Tuning the density of ZnGeN2 (P2_1/c) through the share of Ge replaced by Si

To find the share of Ge replaced by Si at which ZnGeN2 (P2_1/c) has a density of 5.78 g/cm³, within 0.06 g/cm³, a series of r2SCAN calculations was run in the unnamed plane-wave code. Only the settings 0, 25, 50, 75 and 100 % were available for the runs.

At 50 %, the first calculation gives a value of 5.25 g/cm³.

The first value lies below the target, but with only one point the direction is unclear. A second run at 0 % gives 5.77 g/cm³.

The value is close enough to the target, and the search ends after two runs.